The aim is to find the strain along [100] under uniaxial stress at which NbVO4 (Cmmm) has a volume per atom of 10.88 Å³, within 0.02 Å³. The volume per atom is calculated with PBEsol in VASP 6.6.1. Calculations are available only at -1.2, 0, +1.2 and +2.4 %.

We start at 0 %, which gives 10.77 Å³.

It is known that stretching a crystal usually gives it more volume. With the value so far too low, the search moves to +2.4 %, which yields 10.93 Å³.

A linear estimate from the last two runs places the target near +1.7 %. The closest setting that can be run is +1.2 %, and it gives 10.85 Å³.

None of the available settings gives a result within the tolerance. The target 10.88 Å³ lies between the results of the neighbours +1.2 % and +2.4 %. The closer one is +1.2 %, at 10.85 Å³. A linear estimate places the target at about +1.7 %.